The band gap of 11 crystals that contain cadmium is calculated one candidate after another with PBEsol in Quantum ESPRESSO 7.5, until one is within 0.100 eV of 2.584 eV. The geometries were taken from earlier relaxations with PBE. The table lists the mean atomic mass of the candidates, which is already available.

| candidate | mean atomic mass (u) |
|---|---|
| VCdAgO4 (Pnma) | 47.9 |
| Zn3Cd3Te2C2 (Cmm2) | 81.3 |
| ZnCd3TeSeS2 (Pm) | 84.2 |
| CdPb2F6 (I4/mmm) | 71.2 |
| Cd3Te2Se (Imm2) | 111.9 |
| CaCdAsI (Pmm2) | 88.6 |
| CdHSeCl (P6_3mc) | 57.0 |
| Ba3Cd2Sb4 (C2/m) | 124.9 |
| MgCdS2 (R-3m) | 50.2 |
| CdPbSeS (P6_3mc) | 107.7 |
| Al2CdS4 (I-4) | 42.1 |

For crystals that contain cadmium, earlier results indicate that the band gap is mostly smaller when the mean atomic mass is higher. This rule guided the next choice.

The first calculation is for VCdAgO4 and gives 1.744 eV. Because the result is too low, Al2CdS4 is calculated next, as its mean atomic mass of 42.1 u is lower. It gives 2.572 eV. This crystal is therefore the one that was looked for.